Screening of crystals of space group Imm2 by band gap

Among 13 crystals of space group Imm2, a crystal with a band gap of 1.18 eV, within 0.05 eV, is sought. Calculations with LDA in Quantum ESPRESSO 7.5 are carried out for one candidate after another. For all candidates, the mean atomic mass is known beforehand. The values are listed below.

```
candidate,mean atomic mass (u)
Si4GeSn5,77.85
Al2InAs3,65.59
Al4InSbAs4,64.42
Al3SbAsP,51.43
AlIn2SbAs2,88.04
ZrHf3N4,85.34
Al2InP3,43.62
In2BAsP2,62.89
Hf3MoN2,109.91
Al2InSb3,89.01
Al4GaSb5,78.65
Hf3VN4,80.31
Al3As2P,43.63
```

Among crystals of space group Imm2, a higher mean atomic mass has mostly been found together with a smaller band gap in earlier results, and the selection was guided accordingly.

1. In2BAsP2 is calculated first. A band gap of 0.20 eV is obtained.
2. A crystal with a lower mean atomic mass is required, as the last value is too low. Al3As2P, whose mean atomic mass is 43.63 u, yields 1.29 eV.
3. With the result too high, Al3SbAsP is taken next, as its mean atomic mass of 51.43 u is higher. It gives 0.99 eV.

The search was stopped after three runs. A mean atomic mass between 43.63 u and 51.43 u is expected for the wanted crystal, as inferred from the results collected and from the rule followed in the search. None of the candidates left untried lies in that interval. Of the crystals computed, Al3As2P came closest, with 1.29 eV.